For MnTe (I-4m2), the aim is to find the pressure at which the mean nearest-neighbour distance becomes 2.562 Å, within 0.005 Å. This was done with PBEsol, using VASP. Keep in mind that we can run it at 0, 1.5, 3 and 6 GPa, and at no other setting.

Starting at 0 GPa, the result was 2.660 Å. Up to now the value is too high. It is known that pressure usually brings the atoms closer together. Following that, the search moves on to 3 GPa, where the result is 2.604 Å. The linear estimate from the two latest runs is about 5.3 GPa. At 6 GPa, the nearest setting available, the result was 2.560 Å. That meets the target within the tolerance, so there was no need to go further. In all, the search used three runs.